**Screening crystals that contain oxygen for a target band gap**

In this section, 12 crystals that contain oxygen were searched for one with a band gap of 2.78 eV to within 0.20 eV. The runs were made one after another with rSCAN in GPAW 26.7.0. The atomic positions and cells had been relaxed with HSE06 before the present calculations were made. The table below lists the mean atomic mass of the candidates, which was known before the search began.

```json
[
  {"candidate": "CsNbO3 (P4mm)", "mean atomic mass (u)": 55},
  {"candidate": "ZrO2 (P4_2/nmc)", "mean atomic mass (u)": 41},
  {"candidate": "Zn2SiSnO6 (R3)", "mean atomic mass (u)": 37},
  {"candidate": "GaAsO3 (R3m)", "mean atomic mass (u)": 39},
  {"candidate": "KNbO3 (P4mm)", "mean atomic mass (u)": 36},
  {"candidate": "SrNbNO2 (P4mm)", "mean atomic mass (u)": 45},
  {"candidate": "Li6PIO5 (F-43m)", "mean atomic mass (u)": 22},
  {"candidate": "SiO2 (P6_3/mmc)", "mean atomic mass (u)": 20},
  {"candidate": "YVO4 (I4_1/a)", "mean atomic mass (u)": 34},
  {"candidate": "Ba2ZrSnO6 (P4/mmm)", "mean atomic mass (u)": 58},
  {"candidate": "PbGeO3 (cubic perovskite)", "mean atomic mass (u)": 66},
  {"candidate": "BaNbNO2 (P4mm)", "mean atomic mass (u)": 55}
]
```

Earlier results for crystals that contain oxygen had shown that those with a higher mean atomic mass mostly had a smaller band gap, and this guided the choice.

The search began with YVO4, which gave 3.27 eV. Since the result was too high, the search moved to Zn2SiSnO6, a crystal with a higher mean atomic mass of 37 u. Its value was 2.90 eV. This crystal was therefore the one sought, and the search ended after two runs.